**Thickness of a film with (010) faces required for a target mean nearest-neighbour distance in HfMoAs4 (Cm)**

This record addresses the following question: at which thickness of a film with (010) faces does the mean nearest-neighbour distance of HfMoAs4 (Cm) reach 2.5426 Å, within 0.0020 Å? The answer is determined by calculations with PET-MAD-S 1.6 in UPET. Results exist for the settings 5, 6.7, 8.4 and 10.1 Å only. Intermediate settings were not computed.

The run at 5 Å, the first of the series, gives 2.5190 Å. A value that is too low at the outermost setting leaves only one direction open. This was the outcome of the first run, and the search continued with 6.7 Å, which gave 2.5424 Å. With this result the target of 2.5426 Å is met within the tolerance, and the search ends.